# Finding the strain along [110] under uniaxial stress that gives Ti2N (rutile) a desired volume per atom

This section seeks the strain along [110] under uniaxial stress at which Ti2N (rutile) attains a volume per atom of 12.28 Å³, to within 0.01 Å³, using r2SCAN-L as implemented in VASP. Calculations are available only at -1.5, -0.75, 0, +0.75 and +1.5 %, so the answer can be given only in terms of these settings.

The first setting tried is -1.5 %, which gives 12.22 Å³. The value obtained so far is too low, and since stretching a crystal usually gives it more volume, the next run was placed at -0.75 %, which gave 12.28 Å³. This meets the target: at -0.75 % the value is 12.28 Å³, reached after two runs in total.